**A search among crystals of space group R3m for a chosen minimum direct gap**

Among 11 crystals of space group R3m, one was sought whose minimum direct gap came to 3.4 eV, to within 0.1 eV. The candidates were calculated one by one with PBE+D3(BJ), using VASP 6.6.1. Earlier calculations had already given the formation energy for every candidate. These values are collected below.

```
candidate   formation energy (eV/atom)
LiInNCl                         -0.724
InAs3Se3S3                      -0.233
LiGaNCl                         -0.918
AlInPCl                         -0.549
RbNaCl2O8                       -0.608
YSb3Te6                         -0.432
LuAgTeSe                        -0.959
YVBr2N2                         -1.238
BeGeS3                          -0.547
LiPO3                           -2.007
LiBiNF                          -1.028
```

For crystals of space group R3m, earlier work had found that the minimum direct gap tended to be smaller when the formation energy was higher. This served as a guide in choosing candidates.

1. For LiBiNF, the first candidate, the minimum direct gap was 1.7 eV.
2. Too low a value led to LiPO3, whose formation energy of -2.007 eV/atom was lower. The calculation gave 3.3 eV.

This crystal was therefore the one sought, and the search ended after two runs.